## Which of the crystals that contain platinum has the transverse speed of sound we want

Which of 8 crystals that contain platinum has a transverse speed of sound of 2.30 km/s, to within 0.03 km/s? To find out, the transverse speed of sound is calculated for one candidate at a time with MACE-MPA-0 in MACE. The table below gives the mean atomic mass, already known, for each of the candidates.

| candidate | structure | mean atomic mass (u) |
|---|---|---|
| NiCuPtMo9 | P4mm | 98 |
| Pt2SiGe | Pmc2_1 | 123 |
| Ni2PdPt | R3m | 105 |
| MnFeNi4Pt2 | C2/m | 92 |
| ZrNiPtSi2 | I-4m2 | 80 |
| Pt3IrSi4 | I4mm | 111 |
| Al4Ni3Pt | R3 | 60 |
| MnCo4Ni2Pt | I4/mmm | 75 |

Among crystals that contain platinum, a higher mean atomic mass has usually gone together with a lower transverse speed of sound. That pattern steers the search.

1. We start with Ni2PdPt, which gives 2.39 km/s.
2. To bring the value down, the next choice has a higher mean atomic mass: Pt3IrSi4, at 111 u, giving 2.30 km/s.

This crystal is the one the search set out to find.